A target mean nearest-neighbour distance of 2.1159 Å for NbAlPb2O6 (P4/mmm), within 0.0009 Å, is approached by varying the biaxial strain in the (100) plane, with each run computed using PBE in VASP 6.6.1. The accessible settings were limited to -1, 0, +1 and +2 %, and no intermediate values were considered.

An initial run at 0 % yields 2.1066 Å.
The value obtained so far was too low. Since stretching a crystal usually moves its atoms apart, the search was moved to +2 %, where 2.1183 Å was obtained.
The results at 0 % and +2 % lie on either side of the target, so +1 % is chosen next. It yields 2.1140 Å.
No setting meets the tolerance. The neighbouring settings +1 % and +2 % give results either side of the target of 2.1159 Å, but neither lies close enough. The nearer is +1 %, with 2.1140 Å, and a straight line between the two results reaches 2.1159 Å at about +1.4 %.